The aim is to find the pressure that brings the lattice parameter a of WMoS4 (P-6m2) to 3.133 Å with a tolerance of 0.002 Å. Calculations are carried out at the PBE+D3(BJ) level in GPAW 26.7.0. No settings other than 0, 1.5, 3 and 6 GPa were included in the calculations.

The search begins at 6 GPa, where the value is 3.103 Å. The result to date is too low. It is established that pressure usually shortens the lattice parameters, so the search continues with 3 GPa, for which a value of 3.126 Å is obtained.

From a linear estimate through the last two points, the target should lie at roughly 2.1 GPa. At 1.5 GPa, the closest available setting, we obtain 3.138 Å. No admissible setting is found: 1.5 GPa and 3 GPa are neighbouring settings whose results bracket 3.133 Å, but neither lies within the tolerance. The nearest result, 3.138 Å, is obtained with 1.5 GPa, and a straight line between the two results reaches the target at about 2.1 GPa.